The task is set for TaWSi2Ge2 (C2/m). At which thickness of a film with (100) faces does its density of states near the Fermi level come to 0.69 states/eV per atom, within 0.02 states/eV per atom? Calculations with PBEsol in VASP are used to answer this. For the structures, an earlier relaxation with PBE was used. No settings other than 4.1, 8.2, 12.3 and 16.4 Å can be used for the runs.

The search is started at 16.4 Å. The result is 0.50 states/eV per atom.
Too low a value was returned by the first run. That run had been made at an extreme setting. For this reason the remaining candidates all lie on one side, and 12.3 Å is taken next. The result is 0.57 states/eV per atom.
The last step went the right way, but not far enough. So 8.2 Å is tried, further on. It gives 0.69 states/eV per atom.
The result is close enough to 0.69 states/eV per atom, and the search is complete.